The target is a mean nearest-neighbour distance of 2.617 Å for Cd6Te3SeS2 (Cm), within 0.002 Å. The setting to vary is the biaxial strain in the (001) plane. Each run uses Stillinger-Weber in LAMMPS. The available settings are -2, -1, 0, +1 and +2 %, and no others.

At −1 %, the first run gives 2.606 Å. So far the value is too low. Since stretching a crystal usually moves its atoms apart, we move to +1 %. The result is 2.630 Å. The last two runs give a straight line. It reaches the target at about −0.1 %. We run at 0 %, the nearest setting, and get 2.618 Å. The value lies within the tolerance, so we stop.